The question is at which biaxial strain in the (100) plane the volume per atom of Li2TaNbO6 (C2) reaches 12.700 Å³, within 0.030 Å³. I answered it with SevenNet-0 calculations in SevenNet. The available settings for runs are -1, 0, +1 and +2 %, and no others.

At +2 %, the first run gives 12.943 Å³. The value so far is too high. Since stretching a crystal usually gives it more volume, the next run was 0 %, which gave 12.464 Å³. The linear estimate from the last two runs is about +1.0 %. The closest setting available is +1 %, giving 12.699 Å³. That is close enough to 12.700 Å³, so no further runs are needed.